**K4AgAuBi2 (C2/m): search over biaxial strain in the (100) plane for a target in-plane stress**

Aim of this series: the biaxial strain in the (100) plane giving K4AgAuBi2 (C2/m) an in-plane stress of -0.22 GPa within 0.02 GPa, found from runs with SevenNet-0 in SevenNet. The runs were limited to -1, -0.5, +0.5 and +1 %. No other settings were possible.

Run 1 was made at -0.5 % and gave -0.11 GPa. Since the value was too high and more stretching needs more tensile stress, the setting was moved to -1 %. That run gave -0.23 GPa. With -0.23 GPa at -1 %, the target was met. Search complete after two runs.